Screening crystals of space group R3 for a wanted band gap

Question: which of 10 crystals of space group R3 has a band gap of 4.67 eV, within 0.10 eV? The band gap is calculated for one candidate at a time, with PW91 in PySCF 2.15.1. Structures used here were first relaxed at the PBEsol level. Known mean atomic masses of the candidates:

| candidate | mean atomic mass (u) |
|---|---|
| Sc2AlBiO6 | 42 |
| Zn6TeSeS4 | 61 |
| ZnCdSi2O6 | 33 |
| Zn3SeS2 | 57 |
| ZnCdSn2O6 | 51 |
| Al3BiO6 | 39 |
| ZnCdGe2O6 | 42 |
| Sc3BiO6 | 44 |
| Al3GaO6 | 25 |
| ScAl2GaO6 | 26 |

Choice of candidate uses a trend from earlier results: among crystals of space group R3, those with a higher mean atomic mass mostly have a smaller band gap.

The first calculation, for ZnCdSn2O6, gives 1.23 eV. The result is below target. Next comes ScAl2GaO6, whose mean atomic mass is lower at 26 u, and it gives 4.72 eV. It meets the target of 4.67 eV. This is the crystal sought.